To find the share of Nb replaced by Ta that brings the density of states near the Fermi level of Nb3Sb (Pm-3n) to 0.516 states/eV per atom (within 0.006 states/eV per atom), I ran a series of PBE calculations in CP2K 2026.2. For this I'm restricted to runs at 0, 33.3, 66.7, 83.3 and 100 %.

I started at 0 % and got 0.611 states/eV per atom. With the first run placed at one end of the range of settings and its result too high, all remaining candidates lie on a single side. Among them, 66.7 % comes next, and it gives 0.519 states/eV per atom. This is close enough to 0.516 states/eV per atom, so no further runs were needed.